The task is to pick out, from 12 crystals of space group Cmcm, a crystal whose formation energy is −0.69 eV/atom within 0.10 eV/atom. Each candidate is calculated in turn with MACE-MPA-0, using MACE. Here is the mean nearest-neighbour distance of each candidate, as known from earlier calculations:

| candidate | mean nearest-neighbour distance (Å) |
|---|---|
| K2AuBi | 3.1572 |
| Li4SnO4 | 1.9770 |
| CoCu3 | 2.4708 |
| Ta3Mo | 2.8063 |
| HfGe2 | 2.6873 |
| Li4PbO4 | 1.9929 |
| La3TaO7 | 2.1717 |
| LaTi2NbO7 | 1.9759 |
| Lu3TaO7 | 2.0742 |
| MgAl2O4 | 1.9205 |
| Li4GeO4 | 1.8764 |
| ZrSi | 2.5945 |

Earlier results for crystals of space group Cmcm show that those with a larger mean nearest-neighbour distance mostly have a higher formation energy, so I used that to guide the choice.

Starting with La3TaO7, the result was −3.56 eV/atom. The result lies below the target. The next candidate was Ta3Mo, with a larger mean nearest-neighbour distance of 2.8063 Å, and it gave −0.08 eV/atom. A linear estimate from the last two results points to a mean nearest-neighbour distance of about 2.6951 Å. I took HfGe2, the nearest of those left with 2.6873 Å, and got −0.50 eV/atom. A straight line through the last two results puts the target at a mean nearest-neighbour distance of about 2.6335 Å. Of the candidates left, ZrSi comes nearest, at 2.5945 Å, and it gave −0.94 eV/atom. The short version is that the search found nothing. Its guiding rule and the values we have so far point to a mean nearest-neighbour distance between 2.5945 Å and 2.6873 Å for the crystal we are after. Among the candidates still untried, none has a value in that interval. Of everything we computed, HfGe2 was nearest, at −0.50 eV/atom.